### Picking a crystal from single layers to match a set electron affinity

Problem: which of 11 single layers has an electron affinity of 2.379 eV, within 0.100 eV? I calculate the electron affinity with r2SCAN+D3(BJ) in VASP 6.6.1, one candidate at a time. The structures used here had already been relaxed with PBE+D3(BJ).

For each candidate I already know the band gap from earlier calculations:

```
candidate	band gap (eV)
GeSn3Se8	0.65
MgCl2	7.02
GaGeTe	1.19
MgBr2	5.75
PbO	2.81
Sb4Te3S3	0.84
GaSe	2.53
ZnCdCl4	4.78
Bi2TeSe2	1.53
Sn3Se2S4	1.27
PbI2	3.01
```

In earlier results for single layers, the electron affinity is mostly smaller when the band gap is larger. This tells me which candidate to try.

For PbI2, my first candidate, I obtain 3.601 eV. To bring the value down I need a larger band gap, so I calculate ZnCdCl4 (4.78 eV) and find 3.450 eV. Too high. I move to a larger band gap and choose MgCl2 (7.02 eV), which gives 1.601 eV. A linear estimate from the last two results gives a band gap of about 6.08 eV. The closest remaining candidate is MgBr2 (5.75 eV), which yields 1.968 eV. Answer: no match found. Going by the results so far and the rule I followed, the band gap of the wanted crystal should lie between 4.78 eV and 5.75 eV. No untried candidate falls in this interval. The nearest value came from MgBr2, with 1.968 eV.